Determination of the biaxial strain in the (001) plane that yields a prescribed density in AlGaAsP (Pmm2)

The aim is a density of 4.001 g/cm³ for AlGaAsP (Pmm2), with a tolerance of 0.007 g/cm³. The required biaxial strain in the (001) plane is located by a series of PBEsol calculations in VASP 6.6.1. The settings considered here are restricted to -3, -2, -1 and 0 %.

An initial run is made at 0 % and results in 3.910 g/cm³.

It is known that stretching a crystal usually lowers its density. With the current value too low, the calculation was therefore repeated at -1 %, which yielded 3.952 g/cm³.

From a straight line through the two most recent results, the target is expected at about -2.2 %. The run is made at -2 %, the nearest available setting, and gives 3.996 g/cm³.

This lies within the tolerance, and the search was concluded after three runs.